## Control of the band gap of Al4C3 (R-3m) by way of the strain along [1-100] under uniaxial stress

For Al4C3 (R-3m), the band gap is to be brought to 0.580 eV, within 0.030 eV, by varying the strain along [1-100] under uniaxial stress. Calculations with PBEsol in Quantum ESPRESSO 7.5 supply the values. Runs can be performed at -4.5, -3, -1.5 and 0 % and at no other settings.

Run one is made at 0 % and gives 1.214 eV. A value too high at the extreme setting leaves settings on one side only. Of these, -1.5 % comes next. Its result is 1.034 eV. A linear estimate from the last two results puts the target near -5.3 %. The closest setting available, -4.5 %, gives 0.563 eV. This is within the tolerance, and the search ends.

All runs are collected in the following table, in chronological order.

```
strain (%)  band gap (eV)
0                   1.214
-1.5                1.034
-4.5                0.563
```